# How to screen single layers for a target effective hole mass

This search goes through 13 single layers to find one with an effective hole mass of 0.354 mₑ, within 0.040 mₑ. The effective hole mass is calculated with PBE in GPAW 26.7.0, one candidate at a time.

Since the minimum direct gap of each candidate was calculated earlier, we can list it right away:

| candidate | minimum direct gap (eV) |
|---|---|
| WSe2 | 1.56 |
| Mg2GeSe6S | 1.48 |
| GeSn2SeS5 | 1.35 |
| Sn3Se4S2 | 0.87 |
| V2Sn3O8 | 2.15 |
| AuBr | 2.08 |
| SnSe2 | 1.12 |
| Ge5Sn3Se5S3 | 1.17 |
| PbCl2 | 3.64 |
| ScGeSbTe4 | 0.74 |
| Sc3BiTe4Se2 | 0.76 |
| AuI | 2.31 |
| AuCl | 2.24 |

For single layers, earlier results show a common pattern: when the minimum direct gap is larger, the effective hole mass is mostly larger as well. Let's use that to pick candidates.

The first candidate is AuBr, and its effective hole mass comes out as 0.546 mₑ.

That is too high, so next is a crystal with a smaller minimum direct gap: WSe2, at 1.56 eV. It gives 0.438 mₑ.

Next, we draw a straight line through the last two results. It meets the target near a minimum direct gap of 1.16 eV, so we take Ge5Sn3Se5S3, the closest remaining candidate at 1.17 eV, and get 0.357 mₑ.

This crystal matches the target, which ends the search after three runs.